This entry records a search for the strain along [1-100] under uniaxial stress at which WSi2 (P6_222) attains a volume per atom of 13.18 Å³ to within 0.01 Å³, using PET-MAD-S 1.6 in UPET 0.3.1. For this question the available runs cover -1.6, -0.8, 0, +0.8 and +1.6 % only.

At +0.8 %, the starting point, the calculation yields 13.32 Å³. So far the result is too high. It is known that stretching a crystal usually gives it more volume, so -0.8 % is the natural next step, and it gives 13.20 Å³. The last step went the right way but not far enough, so the next run is at -1.6 %, further on, and gives 13.13 Å³. Between the neighbouring settings -1.6 % and -0.8 % the result passes the target of 13.18 Å³, but neither of them lands within the tolerance. The best available is -0.8 %, which gives 13.20 Å³, and a straight line drawn between the two results meets the target at about -1.03 %.